Setting biaxial strain in the (110) plane to reach a given Poisson's ratio in InBN2 (P-4m2)

InBN2 (P-4m2): vary biaxial strain in the (110) plane until the Poisson's ratio is 0.2797 (tolerance 0.0008). Calculated with PBEsol using Quantum ESPRESSO 7.5. Runs are available only at -1, -0.5, 0, +0.5 and +1 %.

First run at 0 % gives 0.2783.
Below target, direction unknown from one point. Second run at +0.5 % gives 0.2747.
Reverse direction, to −0.5 %: 0.2822.
The two neighbouring settings −0.5 % and 0 % bracket the target of 0.2797, yet both results are outside the tolerance, so the search stops here. Nearest result: 0.2783, for 0 %. Linear estimate of where the target would be reached: −0.18 %.